Biaxial strain in the (0001) plane needed for the target Fermi velocity of MoP (NiAs type)

This report tracks a search for the biaxial strain in the (0001) plane that brings the Fermi velocity of MoP (NiAs type) to 5.68 ×10⁵ m/s within 0.01 ×10⁵ m/s, using rev-vdW-DF2 in VASP 6.6.1. Only the settings 0, +1, +2 and +3 % are available for runs.

At 0 %, the first run gives 5.78 ×10⁵ m/s. Since the first run, at an extreme setting, came out too high, settings on only one side are left. Next: +1 %, giving 5.76 ×10⁵ m/s. The last step went the right way but not far enough, so the next run is at +2 %, further on. It gives 5.72 ×10⁵ m/s. The last two runs, joined by a straight line, point to about +3.0 %. The nearest setting available is +3 %, which gives 5.68 ×10⁵ m/s. This is close enough to the target, and the search ends after four runs.